The aim is to find, among 8 films that contain magnesium, a crystal whose ionisation energy comes to 5.806 eV within 0.090 eV. The ionisation energy of one candidate at a time is calculated with HSE06 in VASP.

Earlier calculations give the band gap of each candidate, and these values are listed in the following table.

```
candidate	crystal structure	film	band gap (eV)
MgZnSe2(110)	I-42d	4.1 Å	3.8
MgHgTe2(110)	I-42d	6.8 Å	2.2
BaMg2As2(11-20)	P-3m1	13.4 Å	1.9
Mg2CdSeS2(100)	Cmc2_1	12.3 Å	3.6
Mg2V2O7(110)	C2/m	15.1 Å	4.4
Mg3BN3(110)	P4/mmm	4.4 Å	2.0
MgVO3(010)	Cmcm	20.3 Å	3.6
Mg2AlAgS4(100)	I-42m	14.2 Å	2.5
```

The choice of candidates followed a trend seen in earlier results for films that contain magnesium, where a larger band gap mostly comes with a higher ionisation energy. The search begins with Mg2V2O7(110), and the calculation gives 8.559 eV. That result is too high, so the next candidate is a crystal with a smaller band gap: Mg2AlAgS4(100), whose band gap is 2.5 eV. It gives 6.941 eV. Since the value lies above the target, the search moves to a smaller band gap and takes BaMg2As2(11-20) (1.9 eV), which yields 4.410 eV. According to a linear estimate based on the last two results, a band gap of about 2.2 eV should meet the target. Of the remaining candidates, MgHgTe2(110) lies closest at 2.2 eV, and the calculation returns 5.776 eV. With this the search ended, since this crystal meets the target of 5.806 eV, after four runs in total.